Find one of 12 films that contain nickel whose density of states near the Fermi level is 0.621 states/eV per atom, within 0.030 states/eV per atom. You compute the candidates one after another using PBE in GPAW.

The table below lists the mean nearest-neighbour distance of each candidate, taken from earlier calculations.

```
candidate	crystal structure	film	mean nearest-neighbour distance (Å)
CoNiSi4(110)	I4_1/amd	7.6 Å	2.3251
AlNiRu2(101)	–	8 Å, Al at the surface	2.5534
Ga2Ni3Sn2(001)	C2/m	14.7 Å	2.4638
NiPtSiGe(010)	Pmc2_1	18.0 Å	2.3650
VNi2(001)	Immm	11.4 Å	2.5117
NiCu(10-10)	R-3m	5.1 Å	2.4478
NiPd2IrGe2(001)	P-4m2	19.3 Å	2.4830
ZrHfNiP(010)	P2_1/m	3.6 Å	2.4330
NiPd2RuGe2(001)	P-4m2	6.5 Å	2.5585
Fe2NiCu(110)	P4/mmm	3.6 Å	2.4200
CoNiGe2(010)	Pmc2_1	11.9 Å	2.3300
CoNiW2(110)	Pmmm	4.3 Å	2.4973
```

We pick candidates with a simple rule that holds for films that contain nickel: a larger mean nearest-neighbour distance usually comes with a higher density of states near the Fermi level.

For ZrHfNiP(010), the first candidate, you obtain 1.169 states/eV per atom. Since the value exceeds the target, CoNiSi4(110) comes next, with a smaller mean nearest-neighbour distance of 2.3251 Å. It gives 0.396 states/eV per atom. A straight line through the two latest results reaches the target at a mean nearest-neighbour distance of about 2.3565 Å. The best match left is NiPtSiGe(010) (2.3650 Å), and it yields 0.410 states/eV per atom. The value is too low. Next is Fe2NiCu(110), whose mean nearest-neighbour distance of 2.4200 Å is larger, and the result is 0.945 states/eV per atom. After four runs, the search stops. The results and the search rule put the mean nearest-neighbour distance of the wanted crystal between 2.3650 Å and 2.4200 Å. No untried candidate falls in this window, so the search returns no crystal. Of all results, NiPtSiGe(010) comes closest, with 0.410 states/eV per atom.